At what strain along [001] under uniaxial stress does Zr3HfO8 (P-4m2) reach a band gap of 6.015 eV, to within 0.010 eV? To find out, we run HSE06@PBE calculations in GPAW at several settings. Structure relaxation was done in an earlier step, using PBE. The set of settings that can be run is fixed to -2.4, -1.6, -0.8 and 0 %.

Our first setting is 0 %, which gives 6.162 eV. With the first run at the end of the range already too high, every remaining candidate lies on one side. The workflow picks −1.6 % and obtains 6.018 eV. This meets the target within the tolerance. The search took two runs in total.